### Adjustment of pressure to reach a specified minimum direct gap for SiGe2SnO8 (Imm2)

For SiGe2SnO8 (Imm2), the pressure yielding a minimum direct gap of 3.832 eV to within 0.030 eV is sought. mBJ calculations with VASP 6.6.1 are used for this purpose. The crystal structures had been relaxed beforehand with r2SCAN. No settings other than 0, 4, 8 and 12 GPa were available for the calculations.

The search is started at 0 GPa, where 3.644 eV is obtained.

The value from the first run at an extreme setting was found to be too low, which left settings on one side only. 8 GPa was taken next and gave 4.025 eV.

The target is estimated at roughly 3.9 GPa by a straight line through the last two points. The calculation is performed at the nearest available setting, 4 GPa, giving 3.838 eV.

This result is within the tolerance, so the search was concluded.